The goal is a crystal with an effective electron mass of 0.11 mₑ. A deviation of up to 0.02 mₑ is accepted. There are 16 crystals of space group P1 to choose from. We calculate them one by one with LDA in CP2K. The table below gives the band gap of every candidate. These values come from earlier calculations.

```
candidate       band gap (eV)
Al3Ga5Te2Se2S4           1.30
ScAlGa2In2N6             1.93
YAlIn2N4                 1.10
GaAg2BSeS3               1.37
Al3GaTeSeS2              1.52
AlGa3TeSeS2              1.26
GeSeS                    1.48
Mg3ZnSi2Ge2N8            3.41
Na2ZnSnO4                1.55
SiGe3N4O2                3.81
AlGa3In2AsP5             1.25
ScInSiSnO7               2.99
ScTiInSiO7               3.43
MgZn2CdO4                0.78
YScIn2N4                 0.94
MgZn3Si2Ge2N8            3.20
```

Earlier results for crystals of space group P1 show that those with a larger band gap mostly have a larger effective electron mass. This guides the choice of candidate. The first candidate is SiGe3N4O2. Its effective electron mass comes out at 0.41 mₑ. This lies above the target. We therefore try ScAlGa2In2N6, whose band gap is smaller, at 1.93 eV. Its result is 0.25 mₑ. The value exceeds the target. A smaller band gap is called for. AlGa3In2AsP5 has 1.25 eV and gives 0.10 mₑ. This meets the target of 0.11 mₑ, so the search ends here.